Which of 8 crystals of two elements has a band gap of 1.247 eV, within 0.040 eV? Candidates are calculated one at a time with PBE+D3 in SIESTA 5.4.2. Before these calculations, all crystal structures had been relaxed with PBEsol.

For guidance, the table gives the known mean atomic mass of every candidate.

```
candidate           mean atomic mass (u)
GaP (wurtzite)                      50.3
AlSb (zinc blende)                  74.4
AlAs (wurtzite)                     51.0
B6O (R-3m)                          11.6
Ge3N4 (P31c)                        39.1
Rb2S (Pnma)                         67.7
SiO2 (rutile)                       20.0
Rb2Se3 (Cmc2_1)                     81.6
```

Among crystals of two elements, a higher mean atomic mass has mostly gone with a smaller band gap in earlier results, so the choice is made with that in mind.

First candidate: AlAs, with a band gap of 1.819 eV. With the value too high, Rb2S comes next for its higher mean atomic mass of 67.7 u, and it gives 2.188 eV. Moving on, since the result for Rb2S went away from the target and does not fit the tendency. The mean atomic mass does not settle everything. With the value too high, Rb2Se3 comes next for its higher mean atomic mass of 81.6 u, and it gives 0.667 eV. The linear estimate from the last two results is a mean atomic mass of about 76.3 u. Of the crystals left, AlSb, at 74.4 u, is nearest, and it gives 1.266 eV. After four runs, AlSb hits the target of 1.247 eV with 1.266 eV.